The band gap of crystals of three elements and the choice of a crystal

Which of 15 crystals of three elements reaches a band gap of 1.30 eV, within 0.10 eV? Each candidate is calculated in turn with PBE0 in PySCF. Before these calculations, the structures were relaxed with r2SCAN.

Already known for each candidate is the mean atomic mass, listed as follows.

| candidate | structure | mean atomic mass (u) |
|---|---|---|
| TiGeO4 | F-43m | 30.7 |
| ScIn3N4 | Pm-3m | 55.7 |
| Sc2GeTe4 | I-4m2 | 96.1 |
| Al3InP4 | Amm2 | 40.0 |
| Al2GaAs3 | P3m1 | 58.1 |
| VFeP | half-Heusler | 45.9 |
| SnPb3Se4 | Pmm2 | 132.0 |
| Al3InAs4 | Amm2 | 61.9 |
| KTaS3 | R3m | 63.2 |
| HfTiO4 | P-4m2 | 48.4 |
| YPtSb | half-Heusler | 135.2 |
| Al2InSb3 | I-4m2 | 89.0 |
| CsAuSe | Cmcm | 136.3 |
| LiScS2 | P3m1 | 29.0 |
| Ge2TeS | Cm | 76.2 |

The choice is guided by earlier results for crystals of three elements, in which the band gap is mostly smaller where the mean atomic mass is higher.

Starting with KTaS3, the result is 1.90 eV. Since the result lies above the target, the next candidate should have a higher mean atomic mass. The choice is Ge2TeS (76.2 u), giving 1.30 eV. The crystal sought is thus found, its value meeting the target of 1.30 eV within the tolerance.